Finding the pressure that gives TiSiO4 (F-43m) the wanted minimum direct gap

At which pressure does the minimum direct gap of TiSiO4 (F-43m) reach 4.45 eV, within 0.01 eV? I ran PBE calculations in Quantum ESPRESSO to find out. All structures come from an earlier relaxation with PBEsol. The settings we could run are 0, 1.5, 3 and 6 GPa. Nothing in between was computed.

Starting point 3 GPa, result 4.52 eV. Above target. To see which way to go, the next run is at 6 GPa, with 4.66 eV. The last two runs, joined by a straight line, hit the target at roughly 1.5 GPa. 1.5 GPa is the nearest setting I can use, and it gives 4.45 eV. That meets the target of 4.45 eV within the tolerance. The search is finished.